Among 9 crystals of space group P4/mbm, one was sought whose effective electron mass came to 0.454 mₑ, to within 0.010 mₑ. The candidates were calculated one by one with PBE, using VASP. Values of the band gap, known for each candidate from earlier work, are given in the table below.

```
candidate	band gap (eV)
RbBF4	6.0
KSrI3	3.5
Sr2ZrHfO6	3.8
MgHfO3	2.0
GaTlTeSe	0.6
LiTaO3	2.4
CsPbI3	1.6
Ga2TeSe	0.3
SrSnO3	1.4
```

The selection was guided by earlier results for crystals of space group P4/mbm, in which the effective electron mass was mostly larger where the band gap was larger.

For GaTlTeSe, the first candidate, the effective electron mass was 0.403 mₑ.

Since the result was too low, the search moved to CsPbI3, a crystal with a larger band gap of 1.6 eV. Its value was 0.200 mₑ.

For CsPbI3, the value moved away from the target rather than toward it. This showed that the band gap did not decide everything, and the search was continued. Since the result was too low, the search moved to Sr2ZrHfO6, a crystal with a larger band gap of 3.8 eV. Its value was 0.677 mₑ.

A straight line through the two most recent results met the target at a band gap of about 2.8 eV. Since LiTaO3 came nearest with 2.4 eV, it was taken next and gave 0.452 mₑ.

The crystal examined last was accordingly the one being looked for.